Adjustment of the maximum zone-centre phonon frequency without LO shift of Al2SeS (P-6m2) by biaxial strain in the (0001) plane

This entry records the search for the biaxial strain in the (0001) plane at which the maximum zone-centre phonon frequency without LO shift of Al2SeS (P-6m2) reaches 486.2 cm⁻¹, within 3.0 cm⁻¹. Each run is a PET-OMAD-S+D3(BJ) calculation performed in UPET. Calculations are available only at the following settings: -2.25, -1.5, -0.75 and 0 %.

At 0 %, the initial calculation yields 468.5 cm⁻¹. At the extreme setting used first, the value was too low. This leaves only the settings on one side to be tried. The run at −0.75 % gives 477.3 cm⁻¹.

The straight line defined by the last two runs meets the target at approximately −1.51 %. The next run is therefore made at −1.5 %, the nearest available setting, giving 492.8 cm⁻¹. Between the neighbouring settings −1.5 % and −0.75 % the result passes the target of 486.2 cm⁻¹, but neither setting comes within the tolerance. The setting −1.5 % gives the closest value, 492.8 cm⁻¹. Interpolating linearly, the target would be reached at roughly −1.18 %.

For reference, all runs are summarised below in chronological order.

```
strain (%)	max. phonon at Γ, no LO shift (cm⁻¹)
0	468.5
-0.75	477.3
-1.5	492.8
```